The aim is to find the pressure at which the maximum zone-centre phonon frequency without LO shift of BaSi (Cmcm) reaches 365.54 cm⁻¹, within 1.00 cm⁻¹. This is determined from PBEsol calculations in SIESTA 5.4.2. Only the following settings can be computed: 0, 0.5, 1 and 1.5 GPa.

The first run, at 0 GPa, gives 343.83 cm⁻¹. Starting from an extreme setting gave a value that is too low. That leaves settings on one side only, and the next run, with 0.5 GPa, gives 350.02 cm⁻¹. Fitting a straight line to the last two results puts the target near 1.75 GPa. The run is made at 1.5 GPa, the nearest available setting, giving 364.96 cm⁻¹. With this result the target of 365.54 cm⁻¹ is met within the tolerance, after three runs in total.